A crystal with a formation energy of −2.122 eV/atom, within 0.100 eV/atom, is sought among 9 crystals of space group P4/mmm. One candidate at a time is calculated with r2SCAN in VASP 6.6.1. Previous calculations give the mean nearest-neighbour distance of all candidates. They are shown in the following table.

```
candidate,mean nearest-neighbour distance (Å)
Na2TiWO6,2.0270
ZrTaGe2,2.6610
In2Ag3Sn,3.0512
Cs2TlAuI6,3.1655
Hg3PtTeSe3,2.8235
Sr2TaInO6,2.1496
TaRuPb2O6,2.1276
Ti2AlAuO6,2.0260
InSnTe2,3.1419
```

Earlier results for crystals of space group P4/mmm show that those with a larger mean nearest-neighbour distance mostly have a higher formation energy. This guides the choice among the candidates.

1. The first candidate is ZrTaGe2, with a formation energy of −0.378 eV/atom.
2. This result is too high, so the next candidate should have a smaller mean nearest-neighbour distance. It is Ti2AlAuO6, with a mean nearest-neighbour distance of 2.0260 Å, and gives −2.057 eV/atom.

The crystal therefore meets the target. No further candidates were examined.